This search runs through 12 crystals that contain zinc, one calculation at a time, until one has a minimum direct gap of 1.17 eV, within 0.10 eV. All calculations use LDA in GPAW. These calculations start from structures that had already been relaxed, using PBEsol rather than the method applied here.

We already know the mean atomic mass of all candidates. The table lists it.

| candidate | mean atomic mass (u) |
|---|---|
| ZnBe2H6 (C222) | 9.9 |
| Zn3Se2S (Cmc2_1) | 64.4 |
| ZnAlGaO4 (Imma) | 32.3 |
| KLiZnTe2 (I-4m2) | 73.3 |
| Zn3BeS4 (P3m1) | 41.7 |
| ZnBeCd2Se4 (Pmm2) | 76.9 |
| CdZnS2 (R3m) | 60.5 |
| Zn3SnO4 (Cm) | 47.4 |
| MgZn3O4 (I-42m) | 35.6 |
| Zn4Se3S (P3m1) | 66.3 |
| Zn2TeSe (P2) | 84.3 |
| Mg3ZnO4 (Cmmm) | 25.3 |

Earlier results for crystals that contain zinc show that those with a higher mean atomic mass mostly have a smaller minimum direct gap. This trend guides the choice among the candidates. The first candidate is MgZn3O4, whose minimum direct gap comes out at 1.32 eV. The last result lies above the target, which calls for a higher mean atomic mass. The candidate Zn3BeS4, at 41.7 u, yields 2.47 eV. The rule of thumb does not hold for Zn3BeS4, whose result moved away from the target. Other things besides the mean atomic mass matter, so the search continues. To bring the value down toward the target, we take Zn4Se3S, with a higher mean atomic mass of 66.3 u. Its result is 1.21 eV. This result is within the tolerance, and so this crystal is the answer to the search.